The goal is to find, among 15 crystals of two elements, a crystal with a density of 5.161 g/cm³. A deviation of 0.300 g/cm³ is accepted. The density of each candidate is computed separately with PBE in ABINIT. Below, the candidates are listed with their known mean atomic mass.

```
candidate	structure	mean atomic mass (u)
TiMo3	Cmmm	83.93
Fe3Ge	Cu3Au type	60.04
Si2Sn	I4/mmm	58.29
SnSb	rock salt	120.23
SiO2	fluorite	20.03
AgSn3	P-6m2	116.00
AuPt	P4/mmm	196.03
NbN	I4_1md	53.46
K3Bi	Fm-3m	81.57
Al2Rh	P4/mmm	52.29
AgTe3	Im-3m	122.67
YF3	ReO3 type	36.48
SiO2	C2	20.03
MgO	Pm-3n	20.15
MoN	rock salt	54.98
```

The choice of candidates follows a trend seen in earlier results for crystals of two elements. In these, a higher mean atomic mass usually comes with a higher density.

1. First, Fe3Ge is calculated. The result is 8.183 g/cm³.
2. The value is above the target. The next candidate needs a lower mean atomic mass. MgO has 20.15 u and gives 2.248 g/cm³.
3. From a linear estimate through the last two points, the target lies at a mean atomic mass of about 39.73 u. YF3, at 36.48 u, comes closest and returns 2.881 g/cm³.
4. The value is below the target. The next candidate needs a higher mean atomic mass. Si2Sn has 58.29 u and gives 4.896 g/cm³.

This is the crystal that was looked for. No further candidates need to be checked.